Finding the pressure that gives ZnSe (zinc blende) a target density

For ZnSe (zinc blende), the pressure giving a density of 5.320 g/cm³ within 0.008 g/cm³ is sought through PET-MAD-S 1.6 calculations in UPET 0.3.1. Within this study, simulations are restricted to 0, 0.5, 1 and 2 GPa.

A first calculation at 1 GPa returns 5.357 g/cm³.

Because pressure raises the density, a result that is too high points to 0.5 GPa as the next setting. This run gives 5.316 g/cm³. Agreement with the target of 5.320 g/cm³ is within the tolerance, which concludes the search after two runs.